## Biaxial strain in its plane as a control on the film height of ReMoS4 (single layer)

Calculations with PBE in CP2K serve to locate the biaxial strain in its plane at which ReMoS4 (single layer) reaches a film height of 3.332 Å, within 0.010 Å. Runs are possible at -3, -1.5, 0, +1.5 and +3 % only, so the answer has to be one of these settings.

The first run, at 0 %, gives 3.268 Å. Since the value is below the target and a single run gives no direction, a second run follows at -3 %, giving 3.378 Å. According to a straight line through the two latest runs, the target should be met near -1.7 %. The nearest setting, -1.5 %, gives 3.330 Å. This is within the tolerance, and the search ends after three runs.